For LiCl (rock salt), the biaxial strain in the (110) plane is sought at which the mean nearest-neighbour distance equals 2.4870 Å to within 0.0020 Å. The runs are done with LDA in Quantum ESPRESSO. The available settings are limited to -2, -1, 0, +1 and +2 %.

At 0 %, the first result is 2.4822 Å. It is known that stretching a crystal usually moves its atoms apart. The value so far being too low, +2 % was chosen next and gave 2.4942 Å. A straight line through the last two runs reaches the target at about +0.8 %. The nearest available setting, +1 %, gives 2.4878 Å. The target of 2.4870 Å is met within the tolerance, and the search is complete.